# Finding the thickness of a film with (100) faces that gives LiSiNO (Pca2_1) a prescribed surface energy

For LiSiNO (Pca2_1), the surface energy depends on the thickness of a film with (100) faces. The aim is to find the setting that gives 1.672 J/m² within a tolerance of 0.001 J/m², and PBE calculations in SIESTA are used for this. The settings at which a calculation may be performed are restricted to 5.2, 7.9, 10.5 and 13.1 Å.

The search is begun at 5.2 Å, where 1.482 J/m² is found. The first run was made at the extreme setting, and the value obtained is too low. Only settings on one side remain, so 7.9 Å is taken next. It gives 1.661 J/m². The target has been approached but not reached. Continuing in the same direction, 13.1 Å is chosen, and 1.672 J/m² is obtained. Since this lies within the tolerance, no further run is needed.